This memo tracks a search on PbSe (rock salt). The share of Pb replaced by Cd is varied until the lattice parameter a is 5.891 Å within 0.020 Å. All runs use PET-OMAD-S in UPET. The run grid is fixed at 0, 25, 50 and 75 %. Points between these settings cannot be run.

First run, at 75 %: 5.756 Å. Run one was made at an extreme setting and came out too low. That leaves settings on one side only. 50 % is next, with a result of 5.887 Å. The result is close enough to 5.891 Å. The search ends here, after two runs.